At what biaxial strain in the (001) plane does the volume per atom of NbV2In (Ama2) come to 16.794 Å³, within a tolerance of 0.020 Å³? Calculations with PBE in GPAW are used to find out. For this question the available runs cover -1.5, -0.75, 0, +0.75 and +1.5 % only.

The search begins at 0 %, where the result is 16.692 Å³. So far the result is too low. It is known that stretching a crystal usually gives it more volume, so +0.75 % is the natural next step, and it gives 16.786 Å³. This result lies within the tolerance, and the search ends.